Which of 13 films that contain indium has an ionisation energy of 5.4 eV, within 0.1 eV? To answer this, PBEsol calculations in Quantum ESPRESSO were run for one candidate at a time.

For reference, the candidates' band gaps from earlier calculations were as follows.

```
candidate          crystal structure                     film  band gap (eV)
GaIn4AsP4(010)                    Cm                    4.1 Å            1.6
Al2GaInSb2P2(010)                 Cm                    4.1 Å            1.6
Sc2GaInO6(10-10)               P-3m1                    5.8 Å            1.4
Na3In2CoO6(010)                 C2/m                   14.1 Å            0.5
Al3In2P5(11-20)                  R3m                    4.0 Å            2.0
AlIn2As3(11-20)                 P3m1                    6.3 Å            0.4
In2CS(11-20)                    P3m1                    7.6 Å            0.5
Al2GaInN4(010)                    Cm                    6.5 Å            1.6
In5SbAs4(11-20)                  R3m                    4.4 Å            1.4
YSc2InN4(010)                   C2/m                    6.6 Å            1.1
InAs(110)                          –  13 Å, As at the surface            0.5
In2AsP(110)                    I-42d                    8.5 Å            1.0
InTlS2(11-20)               P6_3/mmc                    5.7 Å            1.0
```

Among films that contain indium, a larger band gap had mostly gone with a higher ionisation energy in earlier results. The search used this as a guide, within films that contain indium only. The first calculation, for YSc2InN4(010), returned 4.0 eV. Since the value fell short of the target, Al3In2P5(11-20) was chosen for its larger band gap of 2.0 eV. Its result was 5.8 eV. Above target, so the search moved to a smaller band gap: GaIn4AsP4(010) (1.6 eV) gave 5.4 eV. The match was found here, after three runs.